The question: at which biaxial strain in the (100) plane does the density of Co3Ni2Si10 (Immm) reach 5.106 g/cm³, within 0.010 g/cm³? Calculations with PBE in Quantum ESPRESSO 7.5 answer it. Runs are available only at -3, -2, -1 and 0 %.

The search starts at 0 %, which gives 4.915 g/cm³.

At this point the value is too low. A known fact helps here: stretching a crystal usually lowers its density. It points the search toward −2 %. The value for −2 % is 5.040 g/cm³.

Fitting a straight line to the last two runs gives about −3.1 %. So the next run is at −3 %. It gives 5.105 g/cm³.

This falls within the tolerance. No further runs are needed.